**Finding the thickness of a film with (100) faces at which CdHgS2 (Pna2_1) reaches a target mean nearest-neighbour distance**

At what thickness of a film with (100) faces does CdHgS2 (Pna2_1) reach a mean nearest-neighbour distance of 2.482 Å, within 0.002 Å? Calculations with HSE06 in the unnamed code can answer that, as follows. Only the following settings can be run: 3.6, 7.2, 10.8 and 14.3 Å.

The first calculation is at 7.2 Å and yields 2.464 Å.

That is too low, and from one run alone it is not clear which way to go, so a second run is made at 10.8 Å. It gives 2.483 Å.

That is within tolerance of the target, so the search stops here.